### Arsenic-doped crystals screened for change in volume per atom

Which of 13 arsenic-doped crystals has a change in volume per atom of −1.3 % within 0.2 %? Candidates are calculated one after the other with PBEsol in Quantum ESPRESSO.

Values of distance to the site's neighbours for each candidate, from earlier calculations, are listed below.

| candidate | crystal structure | defect | mean distance to neighbours (Å) |
|---|---|---|---|
| ZnCd3Se4 | P-43m | As-doped, cell of 32 atoms | 2.5255 |
| LiFeP | P4/nmm | As-doped, cell of 24 atoms | 2.3084 |
| BaSrTi2O6 | Pmm2 | As-doped, cell of 30 atoms | 2.4624 |
| Cd3Te2Se | P3m1 | As-doped, cell of 36 atoms | 2.5943 |
| TiSiC2 | P3m1 | As-doped, cell of 48 atoms | 2.3445 |
| Y2HSe2I | Pmm2 | As-doped, cell of 24 atoms | 2.9451 |
| Cd4TeS3 | P-43m | As-doped, cell of 32 atoms | 2.5878 |
| AlN | rock salt | As-doped, cell of 54 atoms | 2.2395 |
| MoN | P6_3/mmc | As-doped, cell of 32 atoms | 2.3572 |
| CdSe | wurtzite | As-doped, cell of 36 atoms | 2.5738 |
| Nb4CoP | P4/mcc | As-doped, cell of 24 atoms | 2.6399 |
| NiSbS | P2_13 | As-doped, cell of 24 atoms | 2.4209 |
| Pb2SeS | P4/mmm | As-doped, +0.75% biaxial strain in the (001) plane, cell of 32 atoms | 2.9621 |

In earlier results for arsenic-doped crystals, distance to the site's neighbours and change in volume per atom mostly change in opposite directions. Candidates are chosen accordingly.

The search starts with As-doped MoN, which gives 4.2 %. Too high. Moving to a larger distance to the site's neighbours, the next run is As-doped Nb4CoP (distance to the site's neighbours 2.6399 Å), with a result of 1.2 %. The linear estimate is a distance to the site's neighbours of about 2.8755 Å. Among the candidates not yet calculated, As-doped Y2HSe2I is closest with 2.9451 Å. It gives −1.3 %. The crystal therefore matches the target, and no further candidates are needed.